Finding a crystal with a given ionisation energy among films with (11-20) faces

We seek, among 10 films with (11-20) faces, a crystal with an ionisation energy of 4.722 eV. A deviation of 0.060 eV is accepted. Each candidate is calculated separately with r2SCAN, using the unnamed plane-wave code. Each candidate's band gap is available from earlier calculations. These values appear in the table that follows.

| candidate | crystal structure | film | band gap (eV) |
|---|---|---|---|
| InCdSbS(11-20) | R3m | 8.8 Å | 1.52 |
| Li5Ga5Te8Se2(11-20) | – | 11 Å, Se at the surface | 1.10 |
| HgZnTe2(11-20) | R3m | 6.7 Å | 1.39 |
| CoAs2O6(11-20) | P-31m | 4.8 Å | 1.34 |
| MgS2(11-20) | R-3m | 4.0 Å | 2.09 |
| HfCdO3(11-20) | R3c | 5.5 Å | 2.52 |
| Al3SbAs2(11-20) | P3m1 | 10.3 Å | 0.91 |
| Si2GeC(11-20) | P3m1 | 3.5 Å | 0.28 |
| ScInCdO4(11-20) | R3m | 8.5 Å | 2.00 |
| NaCrS2(11-20) | R-3m | 7.1 Å | 0.58 |

We draw on earlier results for films with (11-20) faces. In these, a larger band gap usually comes with a higher ionisation energy. The search is guided accordingly. A first calculation, for HfCdO3(11-20), gives an ionisation energy of 6.167 eV. Too high. We move to a smaller band gap and select Al3SbAs2(11-20), with 0.91 eV. There the value is 5.280 eV. The result lies above the target. We therefore turn to a crystal with a smaller band gap: Si2GeC(11-20), at 0.28 eV. Its value is 4.727 eV. With this result the target is met. The search ends here.